# A crystal with a chosen density among crystals that contain ruthenium

Using PBE in GPAW 26.7.0, we calculate the density of 11 crystals that contain ruthenium one after another until one reaches 12.007 g/cm³ within 0.300 g/cm³. For every candidate, the mean atomic mass is already known and appears in the following table.

```
candidate,structure,mean atomic mass (u)
CoAgRu2,P6/mmm,92
RuMoSi,half-Heusler,75
IrRu,R-3m,147
TaAlNiRu,P4mm,92
CaHfRu4Ge4,C2/m,91
RhRu,WC type,102
IrRu2,CdI2 type,131
PtRu3,Pmm2,125
LiRu2W,Heusler,98
Ru2B3C,Pmn2_1,41
CoNi2RuSi8,P2/m,42
```

In earlier results for crystals that contain ruthenium, the density is mostly higher where the mean atomic mass is higher. This guides which candidate we examine next. A first calculation for RuMoSi gives 7.645 g/cm³. To bring the value up, we select PtRu3, whose mean atomic mass of 125 u is higher, and obtain 14.565 g/cm³. The last two results place the target at a mean atomic mass of about 107 u on a straight line. Nearest among the remaining crystals is RhRu (102 u), which gave 12.143 g/cm³. This crystal therefore matches the target of 12.007 g/cm³, and the search stops after three runs.